Choosing the pressure to tune the mean nearest-neighbour distance of CoNi5Ir2Si8 (Pm)

Question: which pressure gives CoNi5Ir2Si8 (Pm) a mean nearest-neighbour distance of 2.303 Å, to within 0.001 Å? Runs with VASP at the PBE level settle it. The possible settings are 0, 1.5, 3 and 6 GPa, and no others.

At 3 GPa, the starting value is 2.298 Å.

So far the result is too low, and pressure usually brings the atoms closer together. The search therefore moves to 0 GPa, with 2.308 Å.

From a straight line through the last two runs, the estimate is 1.5 GPa. The run at 1.5 GPa, nearest to it, gives 2.303 Å.

That is within tolerance, so no further run is needed. The search took three runs.